Search over pressure for a chosen volume per atom of BaZrO3 (cubic perovskite)

The question for this entry: at which pressure does the volume per atom of BaZrO3 (cubic perovskite) reach 14.445 Å³, within 0.020 Å³? We answer it with rigid-ion Morse calculations in LAMMPS. Runs are possible only at 0, 1.5, 3 and 4.5 GPa.

The first run, at 1.5 GPa, gives 14.658 Å³.

The current result is too high. It helps to recall that pressure lowers the volume per atom. Following that, we moved to 3 GPa, with a result of 14.544 Å³.

Fitting a straight line to the last two runs gives an estimate of about 4.3 GPa. We take 4.5 GPa, as close as we can get, and obtain 14.435 Å³.

That is close enough to 14.445 Å³ to count, so the search ends after three runs.